Finding the pressure that gives CsPbBr3 (cubic perovskite) a chosen lattice parameter a

At which pressure does the lattice parameter a of CsPbBr3 (cubic perovskite) reach 5.876 Å, within 0.020 Å? Calculations with PBE in VASP 6.6.1 answer this. The choice is limited to 0, 0.5, 1 and 2 GPa, since runs are possible only there.

Starting at 2 GPa, the value is 5.837 Å. The value so far is too low. Since pressure usually shortens the lattice parameters, the next setting is 0.5 GPa, which gives 5.959 Å. With the target bracketed by 0.5 GPa and 2 GPa, the next run, at 1 GPa, gives 5.914 Å. The neighbouring settings 1 GPa and 2 GPa bracket the target of 5.876 Å, but neither result lies within the tolerance. The closest is 1 GPa, with 5.914 Å. A straight line between the two results reaches the target at about 1.49 GPa.